Calculations with PBE, carried out in CP2K 2026.2, were used to determine the biaxial strain in the (100) plane at which the volume per atom of Ca3ZnF8 (Cmmm) equals 15.36 Å³ within 0.05 Å³. Results exist for the settings -3.6, -2.4, -1.2 and 0 % only. Intermediate settings were not computed.

A first calculation at 0 % gives 15.48 Å³. As stretching a crystal usually gives it more volume, and the value obtained so far was too high, the search continued with −2.4 %. The result was 14.94 Å³. With the target enclosed by the runs at −2.4 % and 0 %, the next calculation is at −1.2 %, which gives 15.21 Å³. No setting meets the tolerance. The target of 15.36 Å³ lies between the results for the neighbouring settings −1.2 % and 0 %, but neither is close enough. The closer of the two is 0 %, with 15.48 Å³. A straight line between the two results reaches the target at about −0.5 %.